## GeC (P6_3mc): strain along [0001] under uniaxial stress required for a given band gap

The question was at which strain along [0001] under uniaxial stress the band gap of GeC (P6_3mc) would be 2.80 eV, with a tolerance of 0.02 eV. It was answered by runs with RS-DDH in the unnamed code. The geometries used here came from an earlier relaxation with r2SCAN. The available settings were limited to -4.5, -3, -1.5 and 0 %, and no runs were made at other values.

A first calculation at 0 % yielded 2.99 eV.
The value from the first run was too high, and that run had already used a setting at the limit of the range. This left settings on one side only. The run with -3 % gave 2.79 eV.
With this value inside the tolerance, the search was complete after two runs.